## Si5Ge (Imm2): finding the pressure that gives a chosen band gap

Which pressure brings the band gap of Si5Ge (Imm2) to 0.299 eV, within 0.007 eV? Calculations with PBEsol, carried out in VASP 6.6.1, settle this. Only the settings 0, 2, 4, 6 and 8 GPa can be computed.

At 4 GPa, the calculation yields 0.371 eV.

The value exceeds the target. To learn the direction, we try 0 GPa, which gives 0.443 eV.

A straight line through the last two runs reaches the target at about 8.0 GPa. The nearest available setting is 8 GPa, and it gives 0.302 eV.

With this result the target is met within the tolerance. In total the search took three runs.

The table below lists all runs described above in the order in which they were made.

| pressure (GPa) | band gap (eV) |
|---|---|
| 4 | 0.371 |
| 0 | 0.443 |
| 8 | 0.302 |